The target is an in-plane stress of -4.9 GPa for HfCo6Ge6 (P6/mmm), to within 0.9 GPa. Runs with PBEsol in VASP at different values of the biaxial strain in the (0001) plane are used to locate it. The calculations are restricted to the following settings: -2.4, -1.2, +1.2 and +2.4 %.

Starting at -2.4 %, we obtain -10.3 GPa. Because more stretching needs more tensile stress, a result that is too low tells us which side of the range to try next. We therefore choose +1.2 % and obtain 4.1 GPa.

Based on a linear estimate through the last two runs, the target should lie at about -1.1 %. At -1.2 %, the nearest available setting, the result is -4.8 GPa. This is within the tolerance of the target, so the search ends here.